The pressure required for a chosen density in PtSe2 (CdI2 type)

Our task is to locate the pressure that brings the density of PtSe2 (CdI2 type) to 9.43 g/cm³, within 0.10 g/cm³, by means of PBE+D3(BJ) calculations in the unnamed plane-wave code. Only the settings -2, -1, 0, 0.3, 3, 5, 75 and 100 GPa may be used for runs. Intermediate values are not accessible.

The calculation at 0 GPa, our starting point, gives 9.87 g/cm³.

Because pressure raises the density, a result that is too high tells us on which side of the current setting to look. The next run uses -1 GPa and yields 9.68 g/cm³.

From a linear estimate based on the last two runs, the target should be reached at about -2.32 GPa. The run at -2 GPa, the nearest possible setting, gives 9.42 g/cm³.

This value is close enough to 9.43 g/cm³, and the search is complete after three runs.

We now collect the runs described above in a single table, keeping the order in which they were made.

| pressure (GPa) | density (g/cm³) |
|---|---|
| 0 | 9.87 |
| -1 | 9.68 |
| -2 | 9.42 |